# Density of Cd2SiSnP4 (I-4) as a function of biaxial strain in the (110) plane

Calculations with PBEsol in the unnamed plane-wave code determine the biaxial strain in the (110) plane at which the density of Cd2SiSnP4 (I-4) comes to 4.451 g/cm³, within 0.010 g/cm³. The available settings are limited to -2.4, -1.2, 0, +1.2 and +2.4 %.

Starting at 0 % gives a value of 4.489 g/cm³.

So far the value was too high. The next setting, +1.2 %, lies on the side indicated by the fact that stretching a crystal usually lowers its density. Its result was 4.422 g/cm³. No available setting meets the target of 4.451 g/cm³. The results for the neighbouring settings 0 % and +1.2 % bracket it, but both lie outside the tolerance. +1.2 % comes closest, at 4.422 g/cm³. A straight line between the two results crosses the target near +0.7 %.